Here is how I searched the 9 tin-doped crystals for one with a substitution energy of 0.357 eV, to within 0.040 eV. Each substitution energy was calculated separately with PET-OMat-S in UPET 0.3.1. For each candidate, the change in volume per atom is known from earlier calculations. Here they are:

| candidate | crystal structure | defect | change in volume (%) |
|---|---|---|---|
| HfNbAl6 | C2/m | Sn-doped, cell of 24 atoms | 1.7 |
| Al8SbAs7 | C2 | Sn-doped, cell of 32 atoms | 1.4 |
| Ti2Ga | P6_3/mmc | Sn-doped, cell of 36 atoms | 1.1 |
| Ti4Sb3 | I-43d | Sn-doped, cell of 28 atoms | 0.0 |
| Na4HgP2 | R-3m | Sn-doped, cell of 28 atoms | 3.5 |
| Cu2Sb | P4/nmm | Sn-doped, cell of 24 atoms | -0.2 |
| Si9Ge5 | R3m | Sn-doped, cell of 42 atoms | 1.1 |
| Hf5Si3 | P6_3/mcm | Sn-doped, cell of 48 atoms | 1.1 |
| Ga2Ag2TeS3 | C2 | Sn-doped, cell of 32 atoms | 2.1 |

Since earlier results for tin-doped crystals show that a larger change in volume per atom mostly comes with a higher substitution energy, I let this guide the choice. To begin with I took Sn-doped HfNbAl6, which gave 0.645 eV. Since the result was above the target, I moved to Sn-doped Ti2Ga, with a smaller change in volume per atom of 1.1 %, and got 0.329 eV. That matches 0.357 eV, so this crystal is the one the search was after.